Objective: identify which of 13 crystals that contain lead has a minimum direct gap of 5.995 eV, within 0.090 eV. The minimum direct gap is calculated with HSE06@PBE in GPAW, one candidate at a time. The crystal structures were relaxed beforehand with a different method, PBE. The table below gives the mean atomic mass of every candidate, which is known beforehand.

```json
[
  {"candidate": "Cd3PbSe2S2 (Pm)", "mean atomic mass (u)": 95.8},
  {"candidate": "PbZrO3 (I4/mcm)", "mean atomic mass (u)": 69.3},
  {"candidate": "Pb4TeS3 (C2/m)", "mean atomic mass (u)": 131.6},
  {"candidate": "MgMoPb2O6 (Fm-3m)", "mean atomic mass (u)": 63.1},
  {"candidate": "Cs2SnPbI6 (P4/mmm)", "mean atomic mass (u)": 135.3},
  {"candidate": "CsSnPbI5 (Fmmm)", "mean atomic mass (u)": 136.7},
  {"candidate": "AlPbH2O2F3 (P-1)", "mean atomic mass (u)": 36.1},
  {"candidate": "CdPbS2 (Cm)", "mean atomic mass (u)": 95.9},
  {"candidate": "SnPb2S4 (Ama2)", "mean atomic mass (u)": 94.5},
  {"candidate": "Sr2HfPbO6 (P4/m)", "mean atomic mass (u)": 65.7},
  {"candidate": "HfPbS3 (Pnma)", "mean atomic mass (u)": 96.4},
  {"candidate": "Zn3PbTe2Se2 (Pm)", "mean atomic mass (u)": 102.1},
  {"candidate": "MgPb4Te2Se3 (Cm)", "mean atomic mass (u)": 134.5}
]
```

The choice of candidate follows a trend seen in earlier results for crystals that contain lead. There, a higher mean atomic mass mostly comes with a smaller minimum direct gap. The first candidate is Pb4TeS3, with a minimum direct gap of 0.969 eV. Since the value falls short of the target, AlPbH2O2F3 is chosen next for its lower mean atomic mass of 36.1 u. Result: 6.031 eV. This crystal meets the target of 5.995 eV within tolerance. The search ends after two runs.